Exercise: at which pressure does the minimum direct gap of Mg2TiO4 (spinel) reach 4.519 eV, within 0.010 eV? We answer this with LDA calculations in CP2K. Before the calculations, each structure was relaxed using PBEsol. Consider only 0, 2.5, 5, 7.5 and 10 GPa, since runs at any other setting are not possible here.

The run at 0 GPa returns 4.490 eV.

The first value is too low, and it was obtained at an end of the range. Only one direction is left. Setting 2.5 GPa gives 4.544 eV. The target 4.519 eV is bracketed by the adjacent settings 0 GPa and 2.5 GPa, but no setting gives a result within the tolerance. Of the two, 2.5 GPa is closer, at 4.544 eV. A linear estimate places the target at about 1.3 GPa.